In this exercise we ask at which biaxial strain in the (001) plane the band gap of SiGeSn2O8 (P2/m) reaches 0.98 eV, within 0.02 eV. We answer it with PBE calculations in the unnamed code. Keep in mind that results can be obtained for 0, +0.75, +1.5 and +2.25 % only, so those are the settings we can check.

At 0 %, the first calculation gives 1.17 eV. We began at one end of the range and got a value above the target. The search can only continue in one direction now. Trying +0.75 % gives 1.08 eV. A straight line through the last two runs reaches the target at about +1.58 %. The nearest available setting is +1.5 %, and it gives 1.01 eV. Still short of the target after a step in the right direction. We try +2.25 %, further on, and get 0.93 eV. Settings +1.5 % and +2.25 % sit next to each other and bracket the target of 0.98 eV, but both results fall outside the tolerance. So there is no setting to report, only the closest one, +1.5 %, which gives 1.01 eV. Interpolating linearly between the two gives an estimate of about +1.78 %.